Search among 9 crystals of space group P3m1 for one with a density of 5.32 g/cm³, with a tolerance of 0.07 g/cm³. The density of each candidate is calculated in turn, with r2SCAN+rVV10 in VASP. Known mean atomic mass for all candidates:

| candidate | mean atomic mass (u) |
|---|---|
| AlB5Sb2N4 | 31.72 |
| HfSi3Ge2C2 | 54.00 |
| SbTeI | 125.42 |
| Si2Ge2SnC | 55.36 |
| AsTeI | 109.81 |
| PTeI | 95.16 |
| Zr2Sn2SeS7 | 60.27 |
| In2TeSe | 109.05 |
| Hf2TeSe2S | 112.43 |

For crystals of space group P3m1, past results show a higher mean atomic mass usually together with a higher density. Candidates are picked accordingly.

A first calculation on In2TeSe returns 5.56 g/cm³.

Too high. Next is PTeI, which has a lower mean atomic mass (95.16 u), giving 5.30 g/cm³.

Close enough to 5.32 g/cm³. This crystal is the one, found after two runs.